I ran MACE-MPA-0 in MACE to find the strain along [001] under uniaxial stress at which Mn2FeCo (Pmm2) reaches a volume per atom of 10.63 Å³. The tolerance was 0.01 Å³. The runs are limited to -2, -1, 0, +1 and +2 %.

I started at 0 %. That gives 10.58 Å³. Right now the value is too low. Since stretching a crystal usually gives it more volume, I moved to +2 %. The value there is 10.69 Å³. Drawing a straight line through the last two points puts the target near +0.9 %. The nearest setting I can use is +1 %. It gives 10.63 Å³. That result meets the target within the tolerance. No further runs are needed.